Here we search for the biaxial strain in the (0001) plane that brings the in-plane stress of HfTiSi2C4 (P3m1) to 7.380 GPa within 0.900 GPa, using vdW-DF-cx in VASP 6.6.1. Only -3, -1.5, +1.5 and +3 % can be chosen as settings for a run.

The first run, at −3 %, gives −12.464 GPa.

The value so far is too low. Since more stretching needs more tensile stress, the next run uses +1.5 %, which gives 5.204 GPa.

The last step went the right way but not far enough, so we go further, to +3 %. This gives 9.715 GPa.

The settings +1.5 % and +3 % are neighbours, and 7.380 GPa lies between their results. Since neither is close enough, we report +1.5 % as the nearest, with 5.204 GPa. A straight line between the two results would give 7.380 GPa at about +2.2 %.